The question is at which strain along [0001] under uniaxial stress the density of AlInAs2 (P3m1) reaches 4.72 g/cm³, within 0.01 g/cm³. Calculations with PET-OMAD-S in UPET answer it. The set of accessible settings is limited to 0, +1.2, +2.4 and +3.6 %.

Run 1: 0 %. Result: 4.75 g/cm³. Status: the value is too high. Known relation: stretching a crystal usually lowers its density. Next setting: +2.4 %. Result: 4.69 g/cm³. A straight line through the last two runs reaches the target at about +1.2 %. The nearest available setting is +1.2 %. It gives 4.72 g/cm³. The condition is fulfilled. No further runs are needed.